The question is which biaxial strain in the (10-10) plane gives BiFeO3 (R3c) a volume per atom of 12.36 Å³, within 0.02 Å³. It was answered by calculations with PBEsol in the unnamed code. Bear in mind that we can only look at -2, -1, 0, +1 and +2 %, since those are the settings for which runs can be done here.

The search begins at 0 %, which gives 12.11 Å³. The value so far is too low. Since stretching a crystal usually gives it more volume, the next setting to try is +1 %, which gives 12.23 Å³. A straight-line estimate through the last two runs lands at about +2.1 %. Since +2 % is the nearest available setting, that was run next, giving 12.36 Å³. That is close enough to the target of 12.36 Å³, and the search ends.